Finding the strain along [0001] under uniaxial stress that gives TiSi6C7 (R3m) a chosen band gap

The question is which strain along [0001] under uniaxial stress brings the band gap of TiSi6C7 (R3m) to 0.956 eV, within 0.007 eV. Runs with vdW-DF-C09 in SIESTA 5.4.2 are used to find it. Before these calculations, all structures were relaxed with PBEsol. The calculations are available only at the following settings: -1.5, -0.75, 0, +0.75 and +1.5 %.

At 0 %, the result is 0.868 eV. This value is too low. A single run does not show which way to go, so a second run is made at +0.75 %. It gives 0.793 eV.

A linear estimate from the last two results points to about -0.88 %. The run at -0.75 %, the closest available setting, gives 0.943 eV. The target has not yet been reached in this direction. Continuing to -1.5 % gives 0.960 eV. With this result, the target of 0.956 eV is met within the tolerance. The search is complete.

The complete set of runs is given below in the order of execution.

```
strain (%)  band gap (eV)
0                   0.868
0.75                0.793
-0.75               0.943
-1.5                0.960
```